**Finding the share of As replaced by Sb that gives InAs (zinc blende) a chosen maximum zone-centre vibration frequency**

This part searches for a value of the share of As replaced by Sb that brings the maximum zone-centre vibration frequency of InAs (zinc blende) to 198.1 cm⁻¹. Results within 1.0 cm⁻¹ count as a match. The method is PET-MAD-S 1.6, and the program is UPET 0.3.1. Results can be computed for 0, 25, 50, 75 and 100 %, but not for any other setting.

At 75 %, the first run gives 192.4 cm⁻¹. So far the value is too low. A single run cannot show the direction. The next run is at 25 %. It gives 202.1 cm⁻¹. A straight line through the last two runs reaches the target at about 46 %. The nearest available setting is 50 %. It gives 198.4 cm⁻¹. This is within the tolerance. The search is complete.